To find which of 8 crystals that contain tantalum came to an effective hole mass of 0.744 mₑ, within 0.070 mₑ, candidates were calculated singly in SIESTA 5.4.2 with RPBE. The band gap of each candidate, known from earlier calculations, was as follows.

| candidate | structure | band gap (eV) |
|---|---|---|
| Sc2TaNbO8 | P2 | 3.485 |
| TaNbTl6O8 | Amm2 | 1.266 |
| LiTaO3 | R-3 | 4.464 |
| TaPb2BiS6 | C2/m | 0.494 |
| Li2TaNbO6 | R3 | 3.435 |
| Ta2O5 | Cmmm | 2.076 |
| Ta2NbVO10 | Pm | 1.536 |
| KTaO3 | R-3 | 4.483 |

Earlier results for crystals that contain tantalum showed that those with a larger band gap mostly had a larger effective hole mass, and this guided the choice of candidates.

The calculation for LiTaO3, the starting candidate, gave 1.937 mₑ. The value lay above the target, so Ta2O5, with a smaller band gap (2.076 eV), followed. It gave 2.264 mₑ. Contrary to the rule of thumb, Ta2O5 gave a value further from the target. The band gap alone did not decide the outcome. A candidate with a smaller band gap was needed because the result was too high. TaPb2BiS6, with 0.494 eV, gave 0.441 mₑ. A candidate with a larger band gap was needed because the result was too low. TaNbTl6O8, with 1.266 eV, gave 0.777 mₑ. The search ended here, since this was the crystal that had been sought.